Among 10 crystals of space group I-4, one is sought whose maximum zone-centre phonon frequency without LO shift lies within 20 cm⁻¹ of 714 cm⁻¹. The maximum zone-centre phonon frequency without LO shift is obtained candidate by candidate from SevenNet-0 calculations in SevenNet 0.13.0. The known mean atomic masses of the candidates are as follows.

| candidate | mean atomic mass (u) |
|---|---|
| K2BaGeO4 | 44.02 |
| Mg2SiSnP4 | 39.91 |
| BiAsO4 | 57.98 |
| Sm2NbVO8 | 47.71 |
| Mg2SiSnAs4 | 61.89 |
| Mg4SiGeO8 | 23.28 |
| La2NbVO8 | 45.80 |
| TiSiO4 | 23.32 |
| Mg2SiSnN4 | 31.43 |
| Mg2SiSnSb4 | 85.31 |

For crystals of space group I-4, earlier calculations indicate that the maximum zone-centre phonon frequency without LO shift is mostly lower where the mean atomic mass is higher. The selection of candidates follows this trend. TiSiO4 is taken first. Its maximum zone-centre phonon frequency without LO shift is 1060 cm⁻¹. The result exceeds the target. The next candidate is therefore Sm2NbVO8, whose mean atomic mass is higher at 47.71 u, and it yields 785 cm⁻¹. A straight line through the last two results puts the target at a mean atomic mass of about 54.01 u. Of the candidates left, BiAsO4 comes nearest (57.98 u), and it gives 777 cm⁻¹. The value lies above the target, so Mg2SiSnAs4, whose mean atomic mass of 61.89 u is higher, is calculated next, giving 330 cm⁻¹. Outcome: no match found. The results gathered, taken together with the rule that steered the search, place the mean atomic mass of the wanted crystal between 57.98 u and 61.89 u. No remaining candidate has a mean atomic mass in that interval. Closest result: BiAsO4, with 777 cm⁻¹.